The question was at which strain along [001] under uniaxial stress the transverse strain of NiPtSiGe (Pmn2_1) comes to 0.43 %, within 0.06 %. We answered it with PBEsol calculations in VASP 6.6.1. Only the settings -1.6, -0.8, +0.8 and +1.6 % can be computed.

We started at +1.6 % and obtained −0.52 %. So far the result is too low. It is known that a crystal that is stretched in one direction usually shrinks across it. The search therefore moves to −0.8 %. There the value is 0.27 %.

Drawing a straight line through the last two results gives about −1.29 % for the target. The closest setting available, −1.6 %, gave 0.55 %. No available setting meets the tolerance. The results for −1.6 % and −0.8 %, two adjacent settings, lie on either side of 0.43 %. The better of these is −1.6 %, giving 0.55 %. Interpolating linearly between them, the target would be reached at about −1.26 %.